## Finding the strain along [111] under uniaxial stress that gives ZnS (zinc blende) the volume per atom we want

Our task is to find the strain along [111] under uniaxial stress at which ZnS (zinc blende) has a volume per atom of 19.39 Å³, within 0.01 Å³. We shall do this by running PBEsol calculations in VASP 6.6.1. Only the following settings are available for the runs: 0, +0.8, +1.6 and +2.4 %.

Our first calculation is at +2.4 %. The result is 19.48 Å³.

At the moment the value is too high. It helps to recall that stretching a crystal usually gives it more volume. Following this, we choose +1.6 %, and the result is 19.40 Å³. That falls within the tolerance, and the search is complete.